The question here is at which biaxial strain in the (001) plane the in-plane stress of Al5Ni3 (P4/mmm) reaches -1.9 GPa, within 0.1 GPa. Calculations with PET-MAD-S 1.6 in UPET are used to answer it. The available settings are limited to -2, -1, +1 and +2 %, and no runs are possible between or beyond them.

Starting at +2 %, the calculation gives 0.7 GPa. With the result too high, the choice of the next setting follows from the fact that more stretching needs more tensile stress. Running -1 % gives -0.8 GPa.

The straight line through the last two points crosses the target at about -3.2 %. Running at -2 %, the closest available setting, gives -1.9 GPa. That result is close enough to -1.9 GPa, and the search stops.